For Rb3NaH4 (Pmmm), the strain along [010] under uniaxial stress is sought at which its uniaxial stress comes to 0.144 GPa, within 0.030 GPa, by means of PBE calculations performed with GPAW 26.7.0. Calculations are available only at -1, -0.5, +0.5 and +1 %, so the answer can be given only in terms of these settings.

The search begins at +1 %, where the calculation yields 0.241 GPa. It is established that more stretching needs more tensile stress. As the value found up to this point is too high, the search continued at +0.5 %, where the calculation gave 0.125 GPa. This lies within the tolerance of the target, and the search therefore ends here.